Finding the pressure that gives ZrSi3Ge2C2 (R3m) a chosen volume per atom

The aim here is a volume per atom of 14.32 Å³ for ZrSi3Ge2C2 (R3m), to within 0.08 Å³, by adjusting the pressure. Each trial is a calculation with PET-OMat-S in UPET. Only the following settings can be computed: 0, 4, 8, 12 and 16 GPa.

The first run, at 0 GPa, gives 15.24 Å³. The value so far is too high. Since pressure lowers the volume per atom, the next setting to try is 8 GPa, on the side this points to. It gives 14.33 Å³. That result lies within the tolerance, and the search ends here, after two runs.